Our aim was to tune the pressure until the mean nearest-neighbour distance of ReSeS (P6_3mc) came within 0.0004 Å of 2.4355 Å. All runs were done in Quantum ESPRESSO 7.5 with rev-vdW-DF2. Only the settings 0, 1, 2, 3 and 4 GPa were possible for the runs.

We started at 3 GPa and got 2.4364 Å. Our current value is too high. From physics we expect that pressure usually brings the atoms closer together. Following that, we chose 4 GPa, and it gave 2.4345 Å. We could not find a setting that hits 2.4355 Å within the tolerance. It sits between the results of the neighbouring settings 3 GPa and 4 GPa. Of these, 3 GPa comes closest with 2.4364 Å. Drawing a straight line between them suggests the target would be reached at about 3.5 GPa.